Using PBEsol in VASP 6.6.1, I looked for the biaxial strain in the (100) plane at which the density of Fe5Ni2Pt3 (P4/mmm) equals 13.1 g/cm³ to within 0.1 g/cm³. Only the following settings could be computed: -4.5, -3, -1.5 and 0 %.

I started at -4.5 % and got 13.8 g/cm³. So far the value was too high. It is well established that stretching a crystal usually lowers its density, so the next setting to try was -1.5 %, and it gave 13.4 g/cm³. A straight line through the last two runs reaches the target at about +0.8 %. The nearest setting available is 0 %, and it gives 13.1 g/cm³. This is within the tolerance, so the search is over.